Out of 17 crystals that contain scandium, the goal is one with a volume per atom of 13.871 Å³, within 0.500 Å³. Candidates are calculated one after another with PBEsol in GPAW.

The mean atomic mass of each candidate, known in advance, is listed here.

```
candidate            mean atomic mass (u)
Sr3Sc2ZrO9 (P-3m1)                   39.2
ScTaNb2Mn2 (Imm2)                    86.9
ScGe2Sb3Se8 (C222)                   84.8
ScInTl2F6 (Fm-3m)                    68.3
ScHfGaAu (F-43m)                    122.5
Sc3CdAg2Sn3 (Amm2)                   91.0
Sc3CdC (Pm-3m)                       51.9
LuY2ScO6 (P-6m2)                     49.4
ScAgO2 (R3m)                         46.2
LiScS2 (P-6m2)                       29.0
Sc2V2CoCu (P4/mmm)                   52.4
ScGa3O6 (R3)                         35.0
ScVGaAs (Pmn2_1)                     60.1
ScNi2 (cubic Laves)                  54.1
KSc2AgO4 (C2/m)                      37.6
LaLuSc2Se6 (P3m1)                    87.8
ScIr2 (cubic Laves)                 143.1
```

Earlier results for crystals that contain scandium show that those with a higher mean atomic mass mostly have a larger volume per atom. That is a useful guide when choosing the next candidate. First up is ScTaNb2Mn2, with a volume per atom of 15.878 Å³. The result is above the target, so I moved to a crystal with a lower mean atomic mass, namely ScInTl2F6 (68.3 u). That gives 18.471 Å³. With ScInTl2F6 the value went the wrong way, which shows that the mean atomic mass is not the only factor. To bring the value down, the next candidate needs a lower mean atomic mass. That is ScGa3O6, with 35.0 u, which gives 10.361 Å³. Drawing a straight line through the last two points, the target sits near a mean atomic mass of 49.4 u. The closest remaining crystal is LuY2ScO6, at 49.4 u, which gives 13.825 Å³. So this crystal is the one, found after four runs.